Among 12 crystals of space group P3m1 that contain phosphorus, a crystal with a density of 3.020 g/cm³, within 0.080 g/cm³, is sought. Candidates are calculated one after the other with RPBE in GPAW.

The table below lists the known mean atomic mass of each candidate.

```
candidate	mean atomic mass (u)
Al3As2P	43.6
AlBP2	24.9
Ga2InSbP2	73.0
Ga2BSbP2	55.7
AlInAsP	61.9
AlGa2SbP2	58.4
GaAlP2	39.7
In2SbP	95.6
Al5InP6	36.3
AlInP2	50.9
Al2PN	24.7
Al2InP3	43.6
```

Earlier results for crystals of space group P3m1 that contain phosphorus show that those with a higher mean atomic mass mostly have a higher density. This trend is used to guide the choice of candidates.

A first calculation was made for AlGa2SbP2, giving 3.958 g/cm³. Since the result was too high, Al5InP6 was chosen next for its lower mean atomic mass of 36.3 u. A value of 2.714 g/cm³ was obtained. The value is too low. The search moves to a higher mean atomic mass. For Al3As2P, with 43.6 u, the result is 3.130 g/cm³. The last result lies above the target, which points to a crystal with a lower mean atomic mass. GaAlP2, at 39.7 u, produces 3.052 g/cm³. This crystal is therefore taken to be the one sought, and the search is concluded after four runs.